Calculations with PET-MAD-S 1.6, run in UPET 0.3.1, are used to find the share of Ge replaced by C that brings the mean nearest-neighbour distance of SiGe (zinc blende) to 1.8715 Å, allowing 0.0300 Å either way. The calculations can only be run at a fixed set of settings, however: 0, 25, 50, 75 and 100 %.

The opening run is made at 25 % and returns 2.1365 Å. This is above the target, but one run alone cannot say in which direction to move. A second run at 0 % gives 2.4048 Å. Drawing a straight line through the two most recent results puts the target near 50 %. We run at 50 %, the closest setting on offer, and get 2.0621 Å.

If the last two results are joined by a straight line, the target lies at about 78 %. The nearest setting available, 75 %, gives 1.9876 Å. The change was in the right direction, though too small. Pushing on to 100 % gives 1.8872 Å. That lies within the tolerance, and no further runs are needed.